At which strain along [11-20] under uniaxial stress does the volume per atom of Ge (P6_3/mmc) reach 23.165 Å³, within 0.010 Å³? We answer this with calculations using PET-MAD-S 1.6 in UPET 0.3.1. We can only run the calculations at the following settings: -1, -0.5, 0, +0.5 and +1 %. Values in between are not available.

At 0 %, the first calculation gives 23.030 Å³. The value so far is too low. Since stretching a crystal usually gives it more volume, the next run uses +0.5 %, and it gives 23.100 Å³. A straight line through the last two runs reaches the target at about +0.96 %. The nearest setting available is +1 %, and it gives 23.166 Å³. Good, that lies within the tolerance of the target value. The search ends here.